# A screen of crystals that contain aluminium by net spin moment per atom

This part of the data set asks which of 10 crystals that contain aluminium has a net spin moment per atom of 0.671 μB, within 0.040 μB. The net spin moment per atom is calculated for one candidate at a time with PBE+U in VASP.

The following table collects the volume per atom of the candidates, as found in earlier calculations.

| candidate | structure | volume per atom (Å³) |
|---|---|---|
| Mn2AlGaO5 | P6_3/mmc | 11.75 |
| MnAl2O4 | spinel | 10.21 |
| Al2Ni2Bi2O9 | Pbam | 12.74 |
| Mg2AlCoO5 | Ima2 | 9.82 |
| GdMn4Al4In4 | I4/mmm | 17.75 |
| GdAl2Cu | R-3m | 18.52 |
| EuZn3Al7 | R-3c | 18.39 |
| EuAl2Se4 | Cccm | 27.34 |
| Ba2MnAlO5 | Imma | 14.81 |
| EuAl8Ir4 | I4/mmm | 16.25 |

Within crystals that contain aluminium, previous results show a link between the two properties: a larger volume per atom mostly means a larger net spin moment per atom. The next candidate is chosen with this in mind. The search begins with EuAl2Se4, which gives 1.000 μB. The last result is too high, so a crystal with a smaller volume per atom is next: EuZn3Al7, whose volume per atom is 18.39 Å³. It gives 0.646 μB. With this result the search is complete. It took two runs in total.